This search looks among 12 crystals with the rock-salt structure that contain sulfur for an elastic constant C12 of 59 GPa within 3 GPa. Candidates are taken one by one, and each is calculated with PBEsol in VASP. The following table collects the formation energy of the candidates, as obtained in earlier calculations.

```
candidate  formation energy (eV/atom)
NiS                             -0.32
InS                             -0.45
MgS                             -1.49
CdS                             -0.54
SmS                             -2.26
HgS                             -0.05
CoS                             -0.17
SrS                             -2.19
EuS                             -2.27
ZnS                             -0.54
CaS                             -2.21
ZrS                             -1.54
```

For crystals with the rock-salt structure that contain sulfur, earlier results suggest that the elastic constant C12 is mostly higher where the formation energy is higher. We use this as a guide.

1. The search begins with HgS, for which the elastic constant C12 is 70 GPa.
2. Since the result is above the target, the next candidate should have a lower formation energy. We choose InS (-0.45 eV/atom), which gives 59 GPa.

This crystal meets the target within the tolerance, and no further candidates need to be checked.